### Finding the strain along [1-100] under uniaxial stress at which Si (P6_3/mmc) reaches a target volume per atom

Which strain along [1-100] under uniaxial stress gives Si (P6_3/mmc) a volume per atom of 20.062 Å³? We accept results within 0.020 Å³. The calculations use VASP with PBEsol. The available settings are -1.2, 0, +1.2 and +2.4 %. Runs at any other setting are not possible.

The first run, at -1.2 %, gives 19.906 Å³.

With the value too low, and knowing that stretching a crystal usually gives it more volume, we choose 0 %. This run gives 20.051 Å³. It is within the tolerance. So two runs were enough to reach the target.